The question addressed here is which pressure gives SrTiO3 (Amm2) a density of 5.140 g/cm³, to within 0.009 g/cm³. Runs are carried out with PBE in SIESTA. The available runs are restricted to 0, 1.5, 3, 4.5 and 6 GPa.

Starting at 0 GPa yields 4.953 g/cm³. It is known that pressure raises the density. With the present value too low, the search therefore moves to 1.5 GPa, which returns 5.019 g/cm³. A straight line through the last two runs reaches the target at about 4.2 GPa. The nearest available setting is 4.5 GPa, which gives 5.102 g/cm³. The last two points, joined by a straight line, meet the target at around 5.9 GPa. Taking the nearest available setting, 6 GPa, the result is 5.141 g/cm³. With this the target of 5.140 g/cm³ is met to within tolerance, and no further runs are needed.